### Searching among crystals of space group R-3m for a target elastic constant C33

The task is to find, among 9 crystals of space group R-3m, a crystal whose elastic constant C33 is 190 GPa, within 10 GPa. Each candidate is calculated in turn with r2SCAN as implemented in the unnamed code.

For each candidate, the volume per atom from earlier calculations is given in the table below.

| candidate | volume per atom (Å³) |
|---|---|
| LaY4N5 | 15.41 |
| LaAgO2 | 19.44 |
| Ge2SeS3 | 20.48 |
| Sc3GaN4 | 10.87 |
| Sc3AlN4 | 10.60 |
| Sc3InN4 | 11.69 |
| KCrS2 | 20.42 |
| Nb2W3 | 16.64 |
| LiAg3O2 | 16.19 |

Earlier results for crystals of space group R-3m show a tendency for the elastic constant C33 to be lower when the volume per atom is larger. This is used to guide the selection.

1. Starting with Ge2SeS3, we obtain an elastic constant C33 of 128 GPa.
2. Because this is too low, the search moves to LaAgO2, a crystal with a smaller volume per atom of 19.44 Å³. Its result is 192 GPa.

This crystal matches the target of 190 GPa within the tolerance and is the one that was looked for.